Finding the pressure that gives GaSb (zinc blende) the wanted elastic constant C12

The question here is at which pressure the elastic constant C12 of GaSb (zinc blende) reaches 46.4 GPa, within 1.0 GPa. Calculations with PET-OMAD-S in UPET 0.3.1 are used to answer it. The available settings are limited to 0, 1, 2, 3 and 4 GPa, and no runs are possible between or beyond them.

Starting at 0 GPa, the calculation gives 36.6 GPa.

The starting setting sat at the edge of what is available, and the value it produced is too low. That leaves only settings on one side. Running 2 GPa next gives 46.2 GPa.

The value falls within the tolerance of the target, which completes the search in two runs.